**Identification of a crystal with a given longitudinal speed of sound among elemental crystals**

The aim was to identify, among 11 elemental crystals, a crystal whose longitudinal speed of sound equals 8.48 km/s to within 0.10 km/s. Calculations at the SevenNet-0 level were run with SevenNet for one candidate at a time. From earlier calculations, the following values of mean nearest-neighbour distance are available for the candidates.

```
candidate     mean nearest-neighbour distance (Å)
Au (fcc)                                     2.95
Si (diamond)                                 2.37
Ge (diamond)                                 2.49
Te (Pm-3m)                                   3.20
Ag (fcc)                                     2.95
Ni (hcp)                                     2.48
Cu (fcc)                                     2.55
Ti (hcp)                                     2.89
Mn (fcc)                                     2.48
Sb (Pm-3m)                                   3.11
Ru (fcc)                                     2.70
```

Earlier results for elemental crystals show that those with a larger mean nearest-neighbour distance mostly have a lower longitudinal speed of sound. This is used to guide the choice of candidates. The search was started with Mn. Its longitudinal speed of sound was found to be 6.09 km/s. A result below the target was obtained, so Si was selected, having a smaller mean nearest-neighbour distance of 2.37 Å. The calculation gave 8.52 km/s. The target of 8.48 km/s is thus met within the tolerance, and the search is concluded after two runs.